**Search among films that contain phosphorus for a target ionisation energy**

Among 10 films that contain phosphorus, the search looks for an ionisation energy of 5.22 eV, allowing 0.03 eV. Each candidate is calculated separately with PBEsol in VASP 6.6.1.

Earlier calculations give the mean nearest-neighbour distance of each candidate:

| candidate | crystal structure | film | mean nearest-neighbour distance (Å) |
|---|---|---|---|
| AlGaSbP(11-20) | R3m | 6.1 Å | 2.4199 |
| SrInP(001) | – | 9 Å, In at the surface | 2.6959 |
| AgP2(001) | P2_1/c | 10.7 Å | 2.2562 |
| AlGaAsP(11-20) | P3m1 | 5.9 Å | 2.3693 |
| GaIn4As3P2(11-20) | R3m | 6.3 Å | 2.5284 |
| AlInSbP(11-20) | R3m | 6.4 Å | 2.4699 |
| Al6SbAs2P3(100) | C2 | 6.0 Å | 2.3904 |
| In3SbPN(11-20) | P3m1 | 8.1 Å | 2.3761 |
| Al6Sb3As2P(010) | Cm | 12.5 Å | 2.4759 |
| BiPO4(001) | Cmcm | 14.4 Å | 1.6783 |

The choice of the next candidate follows a trend from earlier results for films that contain phosphorus: where the mean nearest-neighbour distance is larger, the ionisation energy is mostly lower. The calculation for Al6Sb3As2P(010) comes first and yields 4.96 eV. This is too low, so the next candidate has a smaller mean nearest-neighbour distance: Al6SbAs2P3(100), with 2.3904 Å. It gives 5.22 eV. This crystal is the one sought, and the search stops after two runs.